The aim is to find, among 8 crystals of space group Pmm2, one with a minimum direct gap of 1.460 eV, within 0.200 eV. Candidates are calculated one by one with HSEsol in VASP 6.6.1. The crystal structures were relaxed beforehand with PBEsol. Candidates with their known mean atomic mass:

| candidate | mean atomic mass (u) |
|---|---|
| Sr2TiSnO6 | 44 |
| BaSrZr2O6 | 50 |
| MgHgTeSe | 108 |
| TiPbSeO2 | 73 |
| InCuSeS | 72 |
| KYSO | 44 |
| BaZrHfPbO6 | 71 |
| ZrHfTi2O8 | 41 |

Earlier results for crystals of space group Pmm2 suggest that a higher mean atomic mass usually comes with a smaller minimum direct gap. The search uses this. Starting with MgHgTeSe gives 1.156 eV. Too low. Next comes TiPbSeO2, with a lower mean atomic mass of 73 u. Result: 1.579 eV. The search ends at TiPbSeO2: 1.579 eV, after two runs.